Question: which of 17 crystals that contain arsenic has a mean nearest-neighbour distance of 2.59 Å, within 0.02 Å? The mean nearest-neighbour distance is calculated for one candidate at a time with PBEsol in VASP. Already available for all candidates is the mean atomic mass, shown below.

| candidate | mean atomic mass (u) |
|---|---|
| Al4As3P (Pmm2) | 45 |
| MgAs2O6 (P-42_1m) | 30 |
| TmNiAs (half-Heusler) | 101 |
| In7As2P5 (Imm2) | 79 |
| ZnSiAsP (P-4) | 50 |
| AlGa4In3As8 (Pm) | 78 |
| PdPtAs4 (P-1) | 100 |
| In4Sb3As (R3m) | 112 |
| Al2Ga3InAs2N4 (P1) | 49 |
| CrAs (Pnma) | 63 |
| Al2Ga3InSb3As3 (P1) | 81 |
| In4As3P (Pmm2) | 89 |
| SrVAs2 (P2_1/c) | 72 |
| Cu3AgAs4S4 (Pm) | 61 |
| Hf2Ni8As3P (Amm2) | 77 |
| GaIn5Sb3As3 (Pm) | 103 |
| CuAg5As2S8 (C2) | 63 |

Within crystals that contain arsenic, the mean atomic mass and the mean nearest-neighbour distance have tended to rise together: those with a higher mean atomic mass mostly have a larger mean nearest-neighbour distance. This informs the choice.

1. First up is Al2Ga3InAs2N4, at 2.04 Å.
2. Since the result falls short, GaIn5Sb3As3 is chosen for its higher mean atomic mass of 103 u. Result: 2.65 Å.
3. The next choice follows a straight line through the last two results, which reaches the target at a mean atomic mass near 98 u. Nearest remaining is PdPtAs4 (100 u), with 2.42 Å.
4. The value is below target. A higher mean atomic mass should help, so TmNiAs (mean atomic mass 101 u) was run next and gives 2.59 Å.

This is the crystal the search was looking for, so it ends here.